For Y2BrNF2 (P-6m2), I searched for the pressure that gives a volume per atom of 17.035 Å³ within 0.040 Å³, using PET-OMAD-S in UPET 0.3.1. There are no runs outside 0, 1.5, 3 and 4.5 GPa, so intermediate settings cannot be checked.

At 0 GPa the result is 17.324 Å³.

The last value is too high, and pressure lowers the volume per atom. The next setting is therefore 1.5 GPa, with a result of 17.024 Å³.

The target was 17.035 Å³, and this result is within the tolerance, which ends the search.